## Finding the biaxial strain in the (001) plane that gives NbVO5 (Cm) a set strain normal to the plane

At which biaxial strain in the (001) plane would the strain normal to the plane of NbVO5 (Cm) come to −1.5 %, within 0.2 %? We answered this with PBEsol runs in VASP. The available runs covered -1.6, -0.8, +0.8 and +1.6 % and no other settings.

A first run at +0.8 % gave −0.7 %.

Because a crystal that is stretched in a plane usually gets thinner across it, and the value so far was too high, we moved to +1.6 %. It gave −1.4 %.

That result lay close enough to the target of −1.5 %, so no further runs were made.